This section looks for the share of N replaced by O that gives YSc2InN4 (P2/m) a lattice parameter a of 5.656 Å, allowing a tolerance of 0.002 Å. The calculations were carried out with PBEsol in VASP. In practice, runs were possible at the following settings and no others: 0, 6.25, 12.5 and 25 %.

I started at 12.5 %, which gives 5.638 Å.

As the value is too low and the right direction is not yet known, the next run was at 0 %. It gives 5.623 Å.

A linear estimate from the last two runs puts the target at roughly 27.5 %, so the next run was at 25 %, the closest setting available. It gives 5.655 Å.

This is within the tolerance, so the search ended here.